Which of these 14 crystals that contain tellurium reaches a band gap of 1.11 eV, within 0.09 eV? We find out by running PBEsol in Elk 10.4.9 on one candidate after another. The structures used here had already been relaxed with r2SCAN. The mean atomic mass is already known for every candidate, as listed below.

| candidate | structure | mean atomic mass (u) |
|---|---|---|
| PdTe | rock salt | 117 |
| HgTe | zinc blende | 164 |
| TaCuAg2Te4 | P-42m | 121 |
| MgTe | zinc blende | 76 |
| ZnTe | zinc blende | 96 |
| Ca3Te2Se | P-6m2 | 76 |
| Mg3ZnTe4 | Cmmm | 81 |
| CdTe | NiAs type | 120 |
| ZnTe | NiAs type | 96 |
| Mg2TeSe | P3m1 | 64 |
| Cd4Te3Se | Amm2 | 114 |
| Cd2TeSe | P-4m2 | 108 |
| ZrTe | NiAs type | 109 |
| MgTe | wurtzite | 76 |

Earlier results give a guide for crystals that contain tellurium: when the mean atomic mass is higher, the band gap is mostly smaller.

First up is MgTe (wurtzite), with a band gap of 2.35 eV. Since the result is above the target, we pick Cd4Te3Se, with a higher mean atomic mass of 114 u. Result: 0.27 eV. Below the target, so we choose ZnTe (zinc blende), whose mean atomic mass of 96 u is lower, and obtain 1.13 eV. That is within the tolerance, so the search is over.